We searched 11 crystals that contain tantalum for one with a density of 7.02 g/cm³ (within 0.20 g/cm³). Candidates were calculated one after another with r2SCAN in VASP 6.6.1.

The mean atomic mass was already known for every candidate and is listed below.

| candidate | structure | mean atomic mass (u) |
|---|---|---|
| HfTaSi2 | P4/mmm | 103.9 |
| TaNbW2C2N2 | Pmm2 | 86.7 |
| ZrTaW | Imma | 152.0 |
| YScTa2O8 | P2 | 52.0 |
| TaNbV4N6 | Amm2 | 46.8 |
| TiTaMo2Si4 | Pmm2 | 66.6 |
| TaW | Fd-3m | 182.4 |
| TaC | zinc blende | 96.5 |
| TaAl2 | Cmmm | 78.3 |
| HfTiTa4Nb2C8 | P-1 | 77.0 |
| TiTa | P-6m2 | 114.4 |

We used a trend from earlier results for crystals that contain tantalum: those with a higher mean atomic mass mostly have a higher density.

1. A first calculation for TiTaMo2Si4 gave 7.33 g/cm³.
2. Since the result was too high, we chose YScTa2O8, with a lower mean atomic mass (52.0 u). Its result was 7.05 g/cm³.

This crystal met 7.02 g/cm³, which ended the search after two runs.